Debye temperature of crystals of space group Pm-3m: locating a target value

Among 11 crystals of space group Pm-3m, we look for one with a Debye temperature of 270 K, to within 4 K. Candidates are calculated one after another with LDA in Quantum ESPRESSO.

From earlier calculations, the mean nearest-neighbour distance of every candidate is known. The values are:

| candidate | mean nearest-neighbour distance (Å) |
|---|---|
| Pb4SeS3 | 2.946 |
| Ti3CdC | 2.246 |
| La4As3P | 3.018 |
| BaCd3F8 | 2.355 |
| La4SbAs3 | 3.079 |
| Sc3GaPb | 2.671 |
| Ba3CdF8 | 2.440 |
| YPb3S4 | 2.879 |
| Sr3SnTe4 | 3.235 |
| La4Sb3As | 3.162 |
| Ba3PbSe4 | 3.197 |

In earlier results for crystals of space group Pm-3m, the mean nearest-neighbour distance and the Debye temperature mostly move in opposite directions: a larger mean nearest-neighbour distance, a lower Debye temperature. This trend guides the search among the candidates. For La4Sb3As, the first candidate, the calculated Debye temperature is 242 K. Since the value is below the target, we move to a smaller mean nearest-neighbour distance and take La4As3P, whose mean nearest-neighbour distance is 3.018 Å. The result is 296 K. From the last two results, a straight line places the target near a mean nearest-neighbour distance of 3.087 Å. Nearest among those left: La4SbAs3 (3.079 Å). Result: 269 K. La4SbAs3 meets the target with 269 K, after three runs.